### Screening crystals of space group I4/mmm for a target mean nearest-neighbour distance

SevenNet-0 calculations in SevenNet, one candidate at a time, seek a mean nearest-neighbour distance of 1.81 Å (within 0.03 Å) among 8 crystals of space group I4/mmm. Already known for all candidates is the mean atomic mass:

| candidate | mean atomic mass (u) |
|---|---|
| Ba2ZrO4 | 61.41 |
| ZrAl3 | 43.04 |
| Mg5Cu2O7 | 25.76 |
| V2O5 | 25.98 |
| CeNi2Ge2 | 80.55 |
| Mg2Ag | 52.16 |
| InAg3 | 109.61 |
| CrSi2 | 36.06 |

For crystals of space group I4/mmm, earlier results link a higher mean atomic mass mostly to a larger mean nearest-neighbour distance. The search uses this to choose candidates. Starting with CeNi2Ge2 gives 2.54 Å. The result is too high, so V2O5 follows, with a lower mean atomic mass of 25.98 u. It yields 1.81 Å. This crystal meets the target 1.81 Å within the tolerance and ends the search after two runs.